A target density of states near the Fermi level among crystals of space group Ccce

We search 9 crystals of space group Ccce for a density of states near the Fermi level of 0.371 states/eV per atom, within 0.008 states/eV per atom, running PBEsol in SIESTA 5.4.2 for one candidate at a time. For each candidate, the mean nearest-neighbour distance from earlier calculations is listed here.

```
candidate  mean nearest-neighbour distance (Å)
Ag4Au                                     2.70
PtSn4                                     2.81
PdSb4                                     2.82
PdSn4                                     2.79
CuSn4                                     2.77
AuSn4                                     2.88
Mg4Pd                                     2.65
PtSi4                                     2.45
In4Au                                     2.85
```

For crystals of space group Ccce, earlier results show that the density of states near the Fermi level is mostly higher where the mean nearest-neighbour distance is larger. We let this guide the search.

1. The calculation for AuSn4, our first candidate, gives a density of states near the Fermi level of 0.426 states/eV per atom.
2. The last value is too high. A smaller mean nearest-neighbour distance points to PtSn4, at 2.81 Å, which gives 0.337 states/eV per atom.
3. The linear estimate from the last two results points to a mean nearest-neighbour distance near 2.84 Å. The nearest remaining crystal is In4Au (2.85 Å), which gives 0.378 states/eV per atom.

This crystal meets the target, and the search ends after three runs.